The aim is to find the biaxial strain in the (0001) plane that gives GaInO3 (R3c) an effective hole mass of 1.415 mₑ, to within 0.010 mₑ. Runs with WC in SIESTA 5.4.2 settle the question. Runs are available only at the following settings: -1.5, 0, +1.5 and +3 %.

The first calculation is done at 0 % and comes out at 1.504 mₑ.

Too high so far. To find out which way to move, a second run is done at +3 %, with a result of 1.654 mₑ.

A linear estimate based on the last two runs suggests -1.8 %. Since -1.5 % is the nearest setting available, that is where the next run goes. It gives 1.418 mₑ.

This is close enough to 1.415 mₑ, so no further runs are needed.